Goal: the biaxial strain in the (010) plane where TiWO5 (Amm2)'s volume per atom comes to 12.38 Å³, within 0.03 Å³. Calculations are done with PBEsol in VASP 6.6.1. We can run the calculation at -3, -2, -1 and 0 % only.

The first run is at 0 %. It gives 12.94 Å³. At this point the value is too high. The next setting follows from a known fact: stretching a crystal usually gives it more volume. So we take -1 %. This gives 12.75 Å³. Draw a straight line through the last two results. It meets the target near -2.9 %. So the next run is at -3 %, which gives 12.36 Å³. This is within the tolerance. The search ends.